Searching crystals of four elements for a given volume per atom

Here the aim is to find, among 13 crystals of four elements, one with a volume per atom of 25.32 Å³, within 0.90 Å³. The calculations use PET-OMAD-S in UPET and cover one candidate at a time. The following table gives the mean atomic mass of every candidate. This property is known in advance.

| candidate | mean atomic mass (u) |
|---|---|
| LaAlAu3Sn (P2/m) | 145.9 |
| CsRbCu2S4 (C2/m) | 59.2 |
| Zr2Hf2CN3 (Imm2) | 74.2 |
| In3CuSb2Te2 (P-4m2) | 113.3 |
| Mg5TeSe3S (Cm) | 51.8 |
| AlIn3B2N6 (P31m) | 39.8 |
| LuYCo6B4 (P6/mmm) | 55.1 |
| AlInB2N4 (R3m) | 27.4 |
| Al3InHg2Se8 (C2) | 87.8 |
| YSc2BN4 (I4/mmm) | 30.7 |
| Nb2Mo2Se5S (Pm) | 80.5 |
| ZrHf3Ti2N6 (Pm) | 67.2 |
| Zr2HfNbN4 (Cmmm) | 63.7 |

For crystals of four elements, a higher mean atomic mass mostly goes with a larger volume per atom. The search uses this as a guide.

1. AlInB2N4 is the first candidate. Its volume per atom is 9.23 Å³.
2. This lies below the target. A crystal with a higher mean atomic mass is tried next: Al3InHg2Se8, at 87.8 u. The result is 25.89 Å³.

This crystal is the one sought. The search took two runs.